Finding the pressure that gives CdCN2 (R-3m) a chosen density

Calculations with PET-MAD-S 1.6 in UPET 0.3.1 seek the pressure at which the density of CdCN2 (R-3m) equals 5.7 g/cm³, within 0.1 g/cm³. The possible settings are 0, 5, 10 and 20 GPa. Values between them were not calculated.

The search starts at 0 GPa. This gives 4.8 g/cm³. So far the value was too low. The search moved to 10 GPa because pressure raises the density. This run gave 5.3 g/cm³. The last two runs define a straight line. It meets the target at about 18.0 GPa. The next run is at 20 GPa, the nearest setting. The result is 5.7 g/cm³. This is close enough to the target. The search took three runs in all.

The table below lists all runs described above, in the order in which they were made.

```
pressure (GPa)  density (g/cm³)
0                           4.8
10                          5.3
20                          5.7
```